Which of 11 crystals of space group P3m1 has an effective hole mass of 0.478 mₑ, within 0.030 mₑ? The effective hole mass is calculated with PBEsol in VASP 6.6.1, one candidate at a time.

Earlier calculations give the minimum direct gap for each candidate, as follows.

```
candidate    minimum direct gap (eV)
Y2Sc3InN6                       1.07
Y6AlGaN8                        1.10
ZnBeTe2                         1.83
YAlAs2                          1.33
YGa7P8                          1.09
YAlB2N4                         1.38
Ca2Mg4Bi3P                      0.48
GaBPN                           0.44
SrGaSnH                         0.59
Al2In6AsP7                      0.94
MgZn2Cd3Te6                     0.83
```

Earlier results for crystals of space group P3m1 show that a larger minimum direct gap mostly goes with a larger effective hole mass. This guides the choice of candidates.

The first candidate is Y2Sc3InN6, with an effective hole mass of 0.406 mₑ. The value lies below the target, so Y6AlGaN8 is chosen for its larger minimum direct gap, 1.10 eV. It yields 0.475 mₑ. This is within the tolerance, and the search stops at this crystal after two runs.